## The elastic constant C11 of crystals of the NiAs type and selection of a candidate with the target value

A crystal with an elastic constant C11 of 643.07 GPa, within 20.00 GPa, was searched for among 9 crystals of the NiAs type. To this end, the elastic constant C11 was computed with SIESTA 5.4.2, using LDA, for one candidate at a time. Earlier calculations provide the volume per atom for every candidate. These values are given below.

| candidate | volume per atom (Å³) |
|---|---|
| HfN | 11.14 |
| NbN | 10.34 |
| AuSn | 22.22 |
| WN | 9.95 |
| TaN | 10.23 |
| PdTe | 20.90 |
| PdS | 15.38 |
| CdSe | 22.31 |
| NbS | 14.98 |

Earlier results for crystals of the NiAs type show that those with a larger volume per atom mostly have a lower elastic constant C11. This trend was used to guide the choice of candidates. The first candidate was TaN, for which an elastic constant C11 of 715.69 GPa was obtained. A crystal with a larger volume per atom was required, since the result was too high. For HfN, with 11.14 Å³, the calculation yielded 574.67 GPa. According to a linear estimate, the target corresponded to a volume per atom of about 10.70 Å³. The next candidate was NbN (10.34 Å³), which gave 643.88 GPa. This crystal matches the target of 643.07 GPa within the tolerance and was accordingly taken as the result of the search.